The target is a maximum zone-centre phonon frequency without LO shift of 216 cm⁻¹, within 20 cm⁻¹. There are 12 crystals of the CdI2 type to choose from. Each is calculated in turn with rVV10 in the unnamed plane-wave code. We start from known values of the volume per atom. Earlier calculations give them for all candidates, as listed below.

```
candidate  volume per atom (Å³)
GeO2                     11.299
TaO2                     12.775
TiTe2                    27.972
NiO2                      9.990
NiS2                     16.178
SnSe2                    27.018
HfO2                     14.119
SnO2                     13.720
Al2Co                    13.668
NiSe2                    19.052
SiO2                      9.690
CoI2                     30.637
```

Earlier results for crystals of the CdI2 type show a trend. Those with a larger volume per atom mostly have a lower maximum zone-centre phonon frequency without LO shift. We use this to guide the choice. The search begins with NiSe2. Its maximum zone-centre phonon frequency without LO shift is 246 cm⁻¹. Since the value is too high, we move to a larger volume per atom. The candidate is SnSe2 (27.018 Å³), which gives 221 cm⁻¹. This crystal is the one we looked for. The search ends here.